Among 11 crystals that contain zirconium, we look for one whose effective electron mass equals 0.32 mₑ, within 0.04 mₑ, calculating one candidate after another with LDA in GPAW 26.7.0.

Earlier calculations give the minimum direct gap of each candidate, as listed below.

\begin{tabular}{lr}
\hline
candidate & minimum direct gap (eV) \\
\hline
Zr3GeO8 (Pmm2) & 2.147 \\
ZrGeO4 (Pmmn) & 1.265 \\
ZrO2 (P2\_1/c) & 3.648 \\
ZrO2 (fluorite) & 3.834 \\
Sc4ZrHfSi2O14 (Cm) & 4.687 \\
ZrPdSn (half-Heusler) & 1.036 \\
Sr2ZrSnS2O4 (I4/m) & 3.047 \\
ZrHfO4 (Pmmn) & 4.167 \\
ZrIrSb (half-Heusler) & 1.944 \\
ZrPtGe (half-Heusler) & 1.852 \\
ZrSnPb2O6 (R3m) & 2.948 \\
\hline
\end{tabular}

Among crystals that contain zirconium, a larger minimum direct gap mostly goes with a larger effective electron mass, according to earlier results. The search uses this to choose among the candidates. The first candidate is ZrHfO4, with an effective electron mass of 0.83 mₑ. This is too high, so the next candidate has a smaller minimum direct gap: Sr2ZrSnS2O4, at 3.047 eV. It gives 0.38 mₑ. From a straight line through the two latest points, the target lies at a minimum direct gap of about 2.898 eV. Among the rest, ZrSnPb2O6 with 2.948 eV is closest. It returns 0.34 mₑ. With this result, the crystal matches the target, and the search finishes.